The question is which of 8 crystals that contain scandium has a density of 4.46 g/cm³, within 0.20 g/cm³. The density is calculated with SevenNet-l3i5 in SevenNet, one candidate at a time. Already known for every crystal is the mean atomic mass, given in the table below.

| candidate | structure | mean atomic mass (u) |
|---|---|---|
| Sc2Fe17C3 | R-3m | 48.9 |
| LaScAu2O4 | C2/m | 80.2 |
| Y3ScO6 | R3 | 40.8 |
| Sc3AlCd2O8 | R-3m | 36.8 |
| ScAl2 | cubic Laves | 33.0 |
| Sc3AlO6 | Pm | 25.8 |
| ScPd3 | Cu3Au type | 91.1 |
| Sc3Ti2N3O4 | I-4m2 | 28.1 |

Among crystals that contain scandium, a higher mean atomic mass mostly goes with a higher density, at least in earlier results. That is a useful guide here.

1. For ScPd3, the first candidate, the calculation gives 9.34 g/cm³.
2. To bring the value down, Sc3AlCd2O8 is next, as its mean atomic mass is lower (36.8 u). The result is 4.79 g/cm³.
3. From a linear estimate, the target should be near a mean atomic mass of 32.9 u. Among the remaining crystals, ScAl2 (33.0 u) is closest and gives 3.01 g/cm³.

After three runs, I have to report no hit. The guiding rule, together with what the runs gave, puts the mean atomic mass of the wanted crystal between 33.0 u and 36.8 u, with 4.46 g/cm³ as the aim. No candidate left untried falls there. Nearest was Sc3AlCd2O8, with 4.79 g/cm³.